NaCuB2Te4 (I422): the pressure for a given density

Wanted is the pressure at which the density of NaCuB2Te4 (I422) comes to 6.605 g/cm³, give or take 0.040 g/cm³. The answer comes from calculations with PET-MAD-S 1.6 in UPET 0.3.1. The available settings are limited to 0, 2, 4 and 8 GPa.

A first calculation at 0 GPa yields 5.777 g/cm³. So far the value is too low. It is known that pressure raises the density. This points to 2 GPa as the next setting. The result is 6.030 g/cm³. By a straight line through the last two results, the target lies at about 6.5 GPa. The nearest setting available is 8 GPa. There the result is 6.622 g/cm³. This meets the target of 6.605 g/cm³. The search took three runs.